I searched for the share of N replaced by C at which the calculated maximum gap near the Fermi level of BN (sheet) equals 3.28 eV within 0.06 eV. All runs used PBEsol in SIESTA 5.4.2. All structures had first been relaxed using PBE. I could run the calculations only at the following settings: 0, 6.25, 11.11 and 25 %.

My first calculation was made at 0 % and gave 4.54 eV. At the extreme setting used first, the result came out too high. This left settings on one side only, and the following run, at 11.11 %, gave 3.28 eV. This falls within the tolerance, and the search was complete.